You wanted to know what pressure brings the lattice parameter c of CsInO2 (P6_3/mmc) to 12.7920 Å, give or take 0.0300 Å. I ran LDA calculations in GPAW 26.7.0 to find out. Bear in mind that the only settings available for runs are 0, 4, 8 and 16 GPa.

I started at 0 GPa, which gave 13.0566 Å. So far the value had come out too high. As pressure usually shortens the lattice parameters, the sensible next step was 4 GPa, and that run gave 12.8739 Å. The change was in the right direction, only too small. The next run, further on at 8 GPa, gave 12.7184 Å. So the search ends without a match. The target, 12.7920 Å, falls between the results for the neighbouring settings 4 GPa and 8 GPa, and neither is within the tolerance. The closest result is 12.7184 Å, for 8 GPa. On a straight line between the two, the target would be met at about 6.1 GPa.